We wish to identify which of 10 crystals of space group P-6m2 comes within 0.100 g/cm³ of a density of 7.669 g/cm³. Each candidate is calculated separately in the unnamed plane-wave code with r2SCAN+rVV10.

The following table lists the known mean atomic mass of each crystal.

```
candidate  mean atomic mass (u)
WMoTe2S2                  99.85
Ga2IN                     70.09
Pd4SiGe                   87.73
NbWSe4                    98.77
Ga2SeS                    62.62
Al2IN                     48.72
Fe2SeS                    55.68
ScPbPBr2                  88.59
MnBrN                     49.62
In2IN                     92.64
```

For crystals of space group P-6m2, earlier results suggest a simple rule: where the mean atomic mass is higher, the density is mostly higher as well. We let this rule guide the search.

1. For the first run we choose Ga2SeS, and obtain 4.505 g/cm³.
2. This is too low, so we next choose a crystal with a higher mean atomic mass: In2IN, whose mean atomic mass is 92.64 u. It gives 5.500 g/cm³.
3. The result falls short of the target. Following the rule of thumb, we move to a higher mean atomic mass and calculate WMoTe2S2, whose mean atomic mass is 99.85 u. The result is 7.702 g/cm³.

With this result we have found the crystal we were looking for, and no further candidates need to be examined.